**Screening of crystals that contain sulfur for a target minimum direct gap**

A minimum direct gap of 4.28 eV, to within 0.10 eV, is sought among 12 crystals that contain sulfur. One candidate at a time is calculated with HSE06@PBE in GPAW. The crystal structures were relaxed beforehand with PBEsol.

For each candidate, the mean atomic mass is available in advance, as shown below.

| candidate | mean atomic mass (u) |
|---|---|
| LiZnPS4 (I-4) | 33.08 |
| K2S3 (Cmc2_1) | 34.88 |
| Mg3HgSe2S2 (P3m1) | 61.95 |
| Mg4Se3S (Pm) | 45.77 |
| Zn2SnS3 (P3m1) | 57.61 |
| Cd2SeS (P6_3mc) | 83.96 |
| Ag3AsS3 (R3c) | 70.67 |
| Sn4SeS7 (R3m) | 64.85 |
| Tl3AsS3 (R3m) | 112.03 |
| Pb7Te2S5 (C2/m) | 133.28 |
| MgZn2Se2S (I-4m2) | 57.51 |
| Ge6Te5S (P1) | 92.15 |

For crystals that contain sulfur, a smaller minimum direct gap has mostly been found together with a higher mean atomic mass in earlier results, and candidates are chosen on this basis.

The first candidate is Cd2SeS, and its minimum direct gap comes out as 1.58 eV. The value falls short of the target. Next, LiZnPS4 is chosen for its lower mean atomic mass (33.08 u), and 4.25 eV is obtained. This crystal is accordingly taken as the one that was looked for, and no further crystals are examined.